### Worked example: finding the share of Mg replaced by Zn at which Mg (hcp) reaches a chosen bulk modulus

In this exercise we ask at which share of Mg replaced by Zn the bulk modulus of Mg (hcp) reaches 59.42 GPa, within 1.00 GPa. We answer it with PBE calculations in the unnamed plane-wave code. For this exercise, a calculation can be done at 0, 12.5, 50 and 75 %, but not in between or beyond these values.

Our first try is at 50 %, and it comes out at 49.40 GPa. That is too low. From one run we cannot tell which way to go, so we try 0 % next. It gives 36.21 GPa. A straight line through the last two runs reaches the target at about 88 %. The nearest available setting is 75 %, and it gives 59.73 GPa. This meets the target of 59.42 GPa within the tolerance, which took three runs in all.